Searching among crystals of space group P4/mmm for a chosen Fermi velocity

The task is to find, among 14 crystals of space group P4/mmm, a crystal with a Fermi velocity of 4.7 ×10⁵ m/s, within 0.3 ×10⁵ m/s. We calculate the Fermi velocity for one candidate after another, with PBEsol in GPAW 26.7.0.

The following table gives the volume per atom for each candidate, as obtained in earlier calculations.

```
candidate  volume per atom (Å³)
Co2Cu                     13.12
ZrTiCN                    10.98
ZrHfSiB                   16.52
In2SbN                    20.99
Al3Rh                     15.03
GaAuRe2                   14.88
FeCuPt2                   13.53
NiCu2Ru                   11.83
V2FeRu                    12.43
AlPbAsSe                  23.28
TaTeF2                    21.90
AuBi                      23.04
NiAg2Rh                   14.32
MgFeO2                     9.91
```

Among crystals of space group P4/mmm, a larger volume per atom has mostly gone together with a higher Fermi velocity in earlier results. This helps us decide which candidate to try next.

The first candidate is NiCu2Ru, and its Fermi velocity comes out as 2.1 ×10⁵ m/s. That lies below the target, so we look for a larger volume per atom. The choice is ZrHfSiB, whose volume per atom is 16.52 Å³, and the result is 6.7 ×10⁵ m/s. A linear estimate gives a volume per atom of about 14.48 Å³. Among the remaining candidates, NiAg2Rh comes closest at 14.32 Å³. It gives 2.7 ×10⁵ m/s. From a linear estimate based on the last two runs, the target should lie at a volume per atom near 15.42 Å³. The closest candidate left is Al3Rh, with 15.03 Å³. Its result is 7.2 ×10⁵ m/s. We are above the target, and a crystal with a smaller volume per atom comes next: GaAuRe2, at 14.88 Å³. Its result is 4.7 ×10⁵ m/s. This is close enough to the target, so we have found the crystal in question.